The goal is a minimum direct gap of 4.698 eV for Al2O3 (C2/m), within 0.004 eV, by adjusting the thickness of a film with (100) faces. The runs below were done with LDA in VASP. Runs can be set up at 5.7, 11.4, 17 and 22.7 Å, but not at any setting other than these.

At 5.7 Å the result is 4.447 eV. The first run used a setting at one end of the range, and its value came out too low. That leaves only the settings on one side, so the next run uses 11.4 Å. It gives 4.651 eV.

The direction was right, but the step was too short. At 22.7 Å the result is 4.707 eV. The target lies between the results at 11.4 Å and 22.7 Å, so the next run is at 17 Å, between the two. It gives 4.698 eV. That counts as a match for the target, and the search is finished after four runs.